Locating a prescribed effective electron mass within a set of crystals of space group Imm2

Among 12 crystals of space group Imm2, the aim is to find one with an effective electron mass of 0.13 mₑ, within 0.01 mₑ. The effective electron mass is calculated with PBE+D3 in CP2K 2026.2, one candidate at a time.

The table below lists the band gap for each candidate. These values come from earlier calculations.

```
candidate,band gap (eV)
Al3In2Sb4As,0.42
AlGa2As3,0.76
MgZn2Se3,1.67
MgZn2Te3,1.53
ZnCd4Se5,0.61
ZnCd4Te5,0.68
MgSiO3,4.24
Al2Ga3Sb3P2,0.32
GaIn2P3,0.71
Al3Ga2Sb4As,0.47
Ge2N2O,2.59
Al4GaAs5,1.50
```

Among crystals of space group Imm2, the band gap and the effective electron mass mostly rise together, according to earlier results. The search uses this relation. First, MgSiO3 is examined. Its effective electron mass is 0.36 mₑ. The target lies below this value. The next crystal should have a smaller band gap, and MgZn2Se3, at 1.67 eV, is chosen. Its result is 0.13 mₑ. With this result the sought crystal is found. The search is complete.